Among 15 crystals that contain zinc, one with a minimum direct gap of 3.137 eV, within 0.100 eV, was sought. Each candidate was calculated in turn with PBEsol+D3(BJ) in SIESTA.

Values of the volume per atom were available from earlier calculations for all candidates. They are collected in the table below.

| candidate | structure | volume per atom (Å³) |
|---|---|---|
| ZnHgSe2 | P-4m2 | 24.59 |
| ZnCdS2O8 | Amm2 | 11.36 |
| MgZn2O3 | P-3m1 | 9.38 |
| MgZnO2 | R-3m | 9.32 |
| MgZn3Se4 | P3m1 | 23.16 |
| Zn4CdSe3S2 | I-4m2 | 22.04 |
| Mg2ZnCdO4 | Cm | 12.67 |
| Zn2Al2O5 | P6_3/mmc | 10.12 |
| ZnSiO3 | R-3 | 8.87 |
| ZnSiN2 | R3m | 10.29 |
| ZnS | wurtzite | 19.07 |
| MgZnSe2 | P3m1 | 24.16 |
| Zn2Al3InO8 | Cm | 10.40 |
| Zn2BrCl3 | P-6m2 | 24.59 |
| ZnGeO3 | R-3 | 9.85 |

For crystals that contain zinc, earlier results indicated that the minimum direct gap is mostly smaller where the volume per atom is larger. This was used to pick candidates. First, Zn2Al3InO8 was calculated, giving 2.307 eV. Being too low, this pointed to a crystal with a smaller volume per atom. The choice was ZnSiO3, with 8.87 Å³, and it gave 4.447 eV. From the last two results, a straight line pointed to a volume per atom of about 9.81 Å³. The remaining crystal closest to this was ZnGeO3, with 9.85 Å³. Its result was 2.529 eV. A straight line through the last two results put the target at a volume per atom of about 9.54 Å³. Of the crystals left, MgZn2O3 came nearest (9.38 Å³), and it gave 2.112 eV. MgZn2O3 did not follow the rule of thumb, and its result lay further from the target. The volume per atom was thus not all that counted, and the search went on. To raise the value, a smaller volume per atom was needed. MgZnO2, with a volume per atom of 9.32 Å³, came next and gave 3.137 eV. This crystal met the target of 3.137 eV and was therefore the one sought.